### Selecting crystals that contain titanium by their shear modulus: a worked example

Among 15 crystals that contain titanium, we look for a shear modulus of 61 GPa with a tolerance of 4 GPa. The shear modulus of each candidate is calculated with SevenNet-0 in SevenNet, one at a time.

Before choosing, we collect what is already known. Earlier calculations provide the formation energy for each candidate:

```
candidate   structure  formation energy (eV/atom)
TiCu             C2/m                       -0.08
ScTi6Sn6       P6/mmm                       -0.46
TiAl2CoNi2       P3m1                       -0.66
Ti2InN3         P-3m1                       -0.99
ZrTi2Pb3O9       P4mm                       -2.38
Ti2SiGeO8         I-4                       -2.50
ZrTiCN         P4/mmm                       -1.26
Ti5SnP6          C2/m                       -0.96
Ti2GaCo3     P6_3/mmc                       -0.45
Sr2TiPbO6       Fm-3m                       -2.40
Hf2Ti3MoN6         Cm                       -1.53
Hf3TiC3N          R3m                       -1.19
HfTiNbN3         P3m1                       -1.52
Ti2MoGe2       P4/mbm                       -0.66
ZrHfTi2Si4         Pm                       -0.84
```

For crystals that contain titanium, earlier results give a useful rule: when the formation energy is higher, the shear modulus is mostly lower. The choice below follows this rule. The first calculation is for ScTi6Sn6 and gives 24 GPa. To raise the result, we choose a lower formation energy. The candidate ZrTiCN (-1.26 eV/atom) gives 134 GPa. The value exceeds the target, so a crystal with a higher formation energy comes next. For Ti2MoGe2, with -0.66 eV/atom, the result is 45 GPa. Linear estimate from the last two results: formation energy about -0.77 eV/atom. The nearest remaining candidate, ZrHfTi2Si4 at -0.84 eV/atom, gives 63 GPa. This crystal meets the target of 61 GPa within the tolerance. The search ends here, after four runs.